# A search through point defects in crystals that contain selenium for a wanted value of change in volume per atom

The task is to find, among 13 point defects in crystals that contain selenium, one whose change in volume per atom is −5.44 % to within 0.30 %. Each candidate is calculated in turn with r2SCAN+rVV10 in VASP.

Before the search, we gather the distance to the site's neighbours of each candidate from earlier calculations into a table.

\begin{tabular}{lrrr}
\hline
candidate & crystal structure & defect & mean distance to neighbours (Å) \\
\hline
ReMo3Se4S4 & Pm & 25\% Br & 2.86 \\
TaSe2 & CdI2 type & 25\% P, −2.25\% biaxial strain in the (0001) plane & 2.45 \\
HfSe2 & CdI2 type & 25\% Te & 2.76 \\
HfSeS & Cm & 16.7\% N & 2.04 \\
Pt4Se7S & Pm & Fe-doped, cell of 24 atoms & 2.38 \\
PtSnSe4 & P-3m1 & Sb-doped, cell of 24 atoms & 2.76 \\
SnSb4Se7 & P-3m1 & Br-doped, cell of 48 atoms & 3.11 \\
MoSeS & R3m & 25\% Cl & 2.51 \\
Mo4Te5Se3 & Pm & Br-doped, cell of 24 atoms & 2.65 \\
Ga2SeS & P-6m2 & Cl-doped, cell of 32 atoms & 2.64 \\
Mo2TeSe3 & Imm2 & 12.5\% Bi & 2.77 \\
NbWSe4 & P-6m2 & 6.25\% P & 2.41 \\
Ge2SeS & Pmn2\_1 & 12.5\% Cl & 2.74 \\
\hline
\end{tabular}

We can be guided by a trend seen before in point defects in crystals that contain selenium: those with a larger distance to the site's neighbours mostly have a larger change in volume per atom.

For the first candidate, ReMo3Se4S4 with 25% Br, we obtain a change in volume per atom of 4.04 %. This is too high, so we turn to a crystal with a smaller distance to the site's neighbours: Fe-doped Pt4Se7S, with 2.38 Å. It gives −5.37 %. That matches the target of −5.44 %, and the search is complete.